Finding the pressure at which Cs2AgBiBr6 (Fm-3m) reaches a target lattice parameter a

The lattice parameter a of Cs2AgBiBr6 (Fm-3m) should come to 10.8419 Å, within 0.0200 Å. Calculations in UPET with PET-MAD-S 1.6 show at which pressure this happens. Runs are possible only at 0, 1.5, 3 and 4.5 GPa.

At 3 GPa, the first result is 10.9696 Å. The current result is too high. It is known that pressure usually shortens the lattice parameters. This points to 4.5 GPa, which gives 10.8431 Å. With this result inside the tolerance, the search ends. It takes two runs in all.